Which biaxial strain in the (100) plane gives PtS (P4_2/mmc) a mean nearest-neighbour distance of 2.3172 Å, within 0.0006 Å? Runs with PET-OMAD-S in UPET are used to find it. Runs are available only at 0, +0.5, +1 and +1.5 %.

The search starts at 0 %. The result is 2.3056 Å. The last result was too low. The next setting was chosen on the side indicated by a known effect. That effect is that stretching a crystal usually moves its atoms apart. With +1 %, the value is 2.3131 Å. A linear estimate from the last two runs puts the target near +1.55 %. The closest setting is +1.5 %, which gives 2.3171 Å. This is within the tolerance of the target, so the search stops.

All runs are listed below in the order they were made.

| strain (%) | mean nearest-neighbour distance (Å) |
|---|---|
| 0 | 2.3056 |
| 1 | 2.3131 |
| 1.5 | 2.3171 |